**Searching crystals of space group R3c for a wanted formation energy**

The search runs over 8 crystals of space group R3c. The target formation energy is -1.12 eV/atom, within 0.03 eV/atom. One candidate at a time gets a PET-OMat-S calculation in UPET 0.3.1. From earlier calculations, we already know the mean nearest-neighbour distance of each candidate. Here they are.

| candidate | mean nearest-neighbour distance (Å) |
|---|---|
| AlInS3 | 2.447 |
| Ag3PS3 | 2.283 |
| K3NbSe4 | 2.780 |
| LiTaS3 | 2.371 |
| GaInS3 | 2.437 |
| Cu3PS3 | 2.213 |
| Au3PS3 | 2.250 |
| Ag3AsS3 | 2.367 |

We can lean on earlier results for crystals of space group R3c. In those, the formation energy is mostly lower where the mean nearest-neighbour distance is larger. So we pick candidates with that in mind.

We start with Ag3AsS3. The result is -0.11 eV/atom. The value is above the target. Next comes a crystal with a larger mean nearest-neighbour distance: K3NbSe4, at 2.780 Å. Its result is -1.11 eV/atom. That result falls inside the tolerance. The search ends here with this crystal, after two runs.